The task: among 17 crystals that contain tin, find one whose formation energy is -1.356 eV/atom, within 0.100 eV/atom. We run SevenNet-l3i5 in SevenNet for one crystal at a time.

First, the volume per atom of every candidate. Earlier calculations give these values:

| candidate | volume per atom (Å³) |
|---|---|
| HfRuSn2O6 (Fm-3m) | 13.257 |
| Sn2Pb2N3F3 (Pmmm) | 15.118 |
| ZrSi2SnO8 (Immm) | 10.424 |
| KScSn2O6 (Amm2) | 13.741 |
| Sn2SeS (P4/mmm) | 26.340 |
| BaSc2SnO6 (R32) | 13.995 |
| InCuPtSn (F-43m) | 18.421 |
| Mg2GeSnO4 (Pm) | 15.911 |
| BaCuSnO4 (I4mm) | 14.062 |
| FeRu2Sn (Heusler) | 14.757 |
| InNi3Sn2 (P6/mmm) | 17.561 |
| PbSnS2 (R-3m) | 26.012 |
| Ba2RuSnO6 (P4/mmm) | 14.143 |
| GaAuPdSn (P3m1) | 20.358 |
| SiSnPb2O8 (Immm) | 12.409 |
| ZrSn2Pb3O9 (Pmm2) | 14.602 |
| Si4GeSnO12 (C2) | 14.162 |

Earlier results for crystals that contain tin show that those with a larger volume per atom mostly have a higher formation energy. We use this to guide the choice.

1. First up is FeRu2Sn, with a formation energy of 0.030 eV/atom.
2. That is too high. So next we pick a crystal with a smaller volume per atom: ZrSi2SnO8, at 10.424 Å³. It gives -2.377 eV/atom.
3. The linear estimate from the last two results is a volume per atom of about 12.262 Å³. SiSnPb2O8, at 12.409 Å³, is the nearest one left. Its result is -1.354 eV/atom.

The search is over after three runs: this crystal is the one we were looking for.